Task: among 11 crystals of two elements, find one with a product of resistivity and mean free path of 10.04 ×10⁻¹⁶ Ω m², within 0.30 ×10⁻¹⁶ Ω m². Method: PBEsol. Program: VASP 6.6.1. One candidate per run. For each candidate, earlier calculations provide the volume per atom. These values are listed below.

```
candidate           volume per atom (Å³)
Cu2Pt (Immm)                      12.719
TaN (zinc blende)                 13.129
FeB (Cmcm)                         7.752
TaW2 (Fmmm)                       16.242
AgPd (Pmmn)                       15.527
LuAg2 (I4/mmm)                    19.531
RbSe2 (I4/mmm)                    32.714
ScAu2 (I4/mmm)                    17.826
PtSn2 (Pnnm)                      22.713
Ag3Ir (Cu3Au type)                15.840
CuIr (P3m1)                       13.018
```

Earlier data on crystals of two elements: volume per atom and product of resistivity and mean free path mostly rise together. So a larger volume per atom points to a larger product of resistivity and mean free path. This guides the selection.

1. Start with RbSe2. The run gives 20.04 ×10⁻¹⁶ Ω m².
2. Too high. So the next candidate has a smaller volume per atom. This is TaW2, at 16.242 Å³. Result: 8.82 ×10⁻¹⁶ Ω m².
3. A straight line through the last two results puts the target at a volume per atom of about 18.033 Å³. Of the candidates left, ScAu2 comes nearest with 17.826 Å³, and it gives 15.83 ×10⁻¹⁶ Ω m².

Status after three runs: no crystal found. The wanted volume per atom lies between 16.242 Å³ and 17.826 Å³, according to the data and the search rule. No candidate left to try has a volume per atom in this window. The closest result came from TaW2 (8.82 ×10⁻¹⁶ Ω m²).